## Search for the biaxial strain in the (0001) plane at which Ru (hcp) reaches a target basal-plane product of resistivity and mean free path

The target is a basal-plane product of resistivity and mean free path of 5.341 ×10⁻¹⁶ Ω m² for Ru (hcp), with an accepted deviation of 0.010 ×10⁻¹⁶ Ω m². The required biaxial strain in the (0001) plane is found from a series of PBE calculations in VASP. Runs are possible at the following settings only: 0, +1, +2 and +3 %.

The search is started at +3 %, where 5.464 ×10⁻¹⁶ Ω m² is found. The first run was made at the extreme setting of the range, and the value obtained there was too high. Only settings on one side remain, so +2 % is run next. It gives 5.344 ×10⁻¹⁶ Ω m². The target is thereby met within the tolerance, so no further runs are made.